### The biaxial strain in the (0001) plane at which KScO2 (R-3m) attains a chosen minimum direct gap

The aim here is to find the biaxial strain in the (0001) plane at which KScO2 (R-3m) has a minimum direct gap of 3.914 eV to within 0.008 eV. We address this with LDA (VWN) in FLEUR MaX-R8.1. Before the calculations reported here, each structure was relaxed with PBE. Runs are available at -1.6, -0.8, 0, +0.8 and +1.6 % and at no other settings.

Beginning at 0 %, we find 3.972 eV.

This is too high. We needed a second point to see which direction helps and chose −1.6 %, which gives 4.029 eV.

A straight line through the last two runs reaches the target at about +1.63 %. The nearest available setting is +1.6 %, which gives 3.898 eV.

Since the target falls between the values obtained at 0 % and +1.6 %, the next run was placed at +0.8 %, which yields 3.937 eV.

The target of 3.914 eV is bracketed by the results for +0.8 % and +1.6 %, adjacent settings, but both miss the tolerance. The best available choice is +1.6 %, giving 3.898 eV. Drawing a straight line between the two results, the target would be reached at about +1.27 %.

The runs are gathered below, in the same order in which they were performed.

| strain (%) | minimum direct gap (eV) |
|---|---|
| 0 | 3.972 |
| −1.6 | 4.029 |
| 1.6 | 3.898 |
| 0.8 | 3.937 |